To find out which biaxial strain in the (0001) plane gives MnNiP (P-62m) a maximum atomic spin moment of 2.01 μB, within 0.01 μB, we carry out a series of LDA calculations in GPAW. Calculations are available only at the following settings: -1.5, 0, +1.5 and +3 %.

A first calculation at -1.5 % yields 1.86 μB. The opening run was placed at the edge of the range of settings. Its result fell short of the target, which leaves only the settings on one side to explore. Moving to +1.5 % gives 2.06 μB.

With the target enclosed by the results at -1.5 % and +1.5 %, we choose 0 % between them and obtain 2.01 μB. This is close enough to 2.01 μB to end the search, which took three runs in total.